**How to screen crystals that contain niobium for a target formation energy**

In this example, the question is which of 13 crystals that contain niobium has a formation energy of -0.94 eV/atom, within 0.10 eV/atom. We calculate the formation energy for one candidate at a time, using HSE06 in the unnamed plane-wave code. Here is the volume per atom of every candidate, taken from earlier calculations:

```
candidate           volume per atom (Å³)
Ti2NbSi4Ge2 (C222)                14.616
TaNbBi2O8 (P2)                    13.237
Ta7NbN8 (P-6m2)                   10.490
NbRuMo2 (F-43m)                   15.403
TaNbAl6 (P4/nmm)                  15.700
Nb5VNi2 (P-4m2)                   15.540
Nb3Ge (Pm-3n)                     16.870
NbO2 (C2/m)                       13.410
NbAlN2 (P3m1)                     11.861
TaNb4C2N3 (P-6m2)                 10.925
Nb3W (Fm-3m)                      17.165
MgNb2O6 (C2/m)                    12.361
NbMo3 (Immm)                      15.929
```

What do earlier results for crystals that contain niobium tell us? Mostly, a larger volume per atom goes together with a higher formation energy, and we will let this guide the choice.

First on the list is Ta7NbN8, which gives a formation energy of -1.21 eV/atom. This is too low, so a crystal with a larger volume per atom is taken next: NbAlN2, with 11.861 Å³. It gives -0.89 eV/atom. This is the crystal we were looking for, so the search is finished.